## Selecting from crystals that contain gallium by band gap

Calculations with r2SCAN0 in VASP, done for one candidate at a time, are used to find which of 13 crystals that contain gallium has a band gap of 3.3 eV, within 0.1 eV. The crystal structures were relaxed with PBE before these calculations.

Already available for all candidates is the mean atomic mass, listed here.

```
candidate          mean atomic mass (u)
GaInAs2 (P3m1)                    83.60
Sc2GaInN4 (Cmmm)                  41.31
Sc3AlGa2N6 (C2/m)                 32.11
GaInAs2 (R3m)                     83.60
GaIn2As3 (I-4m2)                  87.35
GaAlAs2 (R3m)                     61.64
AlGaCu2O4 (P-3m1)                 35.97
GaInN2 (P3m1)                     53.14
ScAlGaBiO6 (R3)                   44.66
Ga2S3 (Cc)                        47.13
Al2GaSb3 (Cm)                     81.49
Ga2PN (P-4m2)                     46.11
ScGaCu2O4 (P-3m1)                 38.22
```

For crystals that contain gallium, earlier results point to a trend: a higher mean atomic mass mostly comes with a smaller band gap. The choice of candidates follows it.

A first calculation, for Ga2PN, yields a band gap of 2.2 eV. For Sc3AlGa2N6, chosen for its lower mean atomic mass of 32.11 u after a result that was too low, the calculation gives 3.6 eV. Linear estimate from the last two results: a mean atomic mass of about 35.11 u. Nearest among those left is AlGaCu2O4 with 35.97 u. Its result is 3.7 eV. With AlGaCu2O4, the result moved away from the target, so factors other than the mean atomic mass play a part. The search goes on. For Sc2GaInN4, chosen for its higher mean atomic mass of 41.31 u after a result that was too high, the calculation gives 2.4 eV. From a linear estimate through the last two results, the target lies near a mean atomic mass of 37.61 u. The closest remaining candidate is ScGaCu2O4, at 38.22 u, which gives 3.3 eV. Since the result falls within the tolerance of the target, this crystal is the answer and the search ends.